**Search over biaxial strain in the (0001) plane for the target density of AlGaO3 (R3)**

We looked for the biaxial strain in the (0001) plane at which the density of AlGaO3 (R3) comes to 4.778 g/cm³, allowing a tolerance of 0.010 g/cm³. Each run used PBEsol in Quantum ESPRESSO. Bear in mind that we can only look at 0, +1, +2 and +3 %, since those are the settings for which runs can be done here.

The first run, at 0 %, gives 4.990 g/cm³. The value so far is too high. Since stretching a crystal usually lowers its density, the next setting to try is +1 %, which gives 4.918 g/cm³.

From the last two runs, a linear estimate places the target at about +2.9 %. At +3 %, the closest available setting, the result is 4.783 g/cm³. The search is finished: the result lies within the tolerance, reached in three runs.